The aim is to find, among 13 films with (110) faces that contain nickel, one whose maximum atomic spin moment equals 3.642 μB within 0.100 μB. Candidates are calculated one at a time with PBE, using Quantum ESPRESSO.

For each candidate, the density of states near the Fermi level from earlier calculations is given below.

```
candidate      crystal structure                     film  DOS within 0.2 eV of the Fermi level (states/eV per atom)
Ni2Pd7(110)                    –  12 Å, Ni at the surface                                                       1.65
Fe3Ni2(110)               I4/mmm                    3.5 Å                                                       1.08
FeNi(110)                 P4/mmm                    7.1 Å                                                       1.09
ZnFeNi2(110)                   –   8 Å, Fe at the surface                                                       0.69
Fe2CoNi(110)              P4/mmm                    4.1 Å                                                       0.72
NiPdPt2(110)                Pmmm                    6.7 Å                                                       1.79
MnNi(110)                 P4/mmm                    6.2 Å                                                       0.66
Ni3Pd2(110)               I4/mmm                    5.7 Å                                                       1.71
CoNi2Cu3(110)               Pmmm                    6.2 Å                                                       0.96
MnNi2Ge(110)             Heusler                    6.2 Å                                                       0.60
Fe2NiCu(110)              P4/mmm                    5.4 Å                                                       0.89
FeNi2(110)                I4/mmm                    3.6 Å                                                       1.15
NiMoSi(110)         half-Heusler                    9.9 Å                                                       1.08
```

For films with (110) faces that contain nickel, earlier results indicate that the maximum atomic spin moment is mostly smaller where the density of states near the Fermi level is higher. This trend guides the search. For Ni3Pd2(110), the first candidate, the maximum atomic spin moment comes out as 0.891 μB. Since the result falls short of the target, the next candidate has a lower density of states near the Fermi level. This is ZnFeNi2(110) (0.69 states/eV per atom), which gives 3.080 μB. This is below the target, so a crystal with a lower density of states near the Fermi level is next: MnNi2Ge(110), with 0.60 states/eV per atom. It gives 3.679 μB. The search is thus complete after three runs, with this crystal as the result.